A Debye temperature of 235.55 K, within 10.00 K, is looked for among 13 crystals of space group Cm. Candidates are calculated singly with PET-OMAD-S in UPET.

From earlier calculations, the following values of volume per atom are available for the candidates:

```json
[
  {"candidate": "Si2Ge3Pb", "volume per atom (Å³)": 24.2},
  {"candidate": "Mg6Sb3As", "volume per atom (Å³)": 24.5},
  {"candidate": "GeSn2TeSe3", "volume per atom (Å³)": 26.1},
  {"candidate": "BiSb3Te4S2", "volume per atom (Å³)": 29.5},
  {"candidate": "Al7InAs3P5", "volume per atom (Å³)": 21.9},
  {"candidate": "W2Si3Ge", "volume per atom (Å³)": 13.8},
  {"candidate": "YGaN2", "volume per atom (Å³)": 14.1},
  {"candidate": "Si2Sn", "volume per atom (Å³)": 24.3},
  {"candidate": "Mg5TeSe2S2", "volume per atom (Å³)": 20.2},
  {"candidate": "Si4Ge2SnC3", "volume per atom (Å³)": 15.1},
  {"candidate": "Si5SnC2", "volume per atom (Å³)": 16.2},
  {"candidate": "MgPb4Se2S3", "volume per atom (Å³)": 25.2},
  {"candidate": "Cd3HgS4", "volume per atom (Å³)": 24.9}
]
```

Among crystals of space group Cm, a larger volume per atom has mostly been found together with a lower Debye temperature in earlier results. The choice of the next candidate was guided by this.

1. First, GeSn2TeSe3 is tried, giving 191.81 K.
2. Since the value is too low, a smaller volume per atom is looked for. Mg6Sb3As (24.5 Å³) is chosen and gives 230.31 K.

This crystal matches the target of 235.55 K within the tolerance and is taken as the result of the search.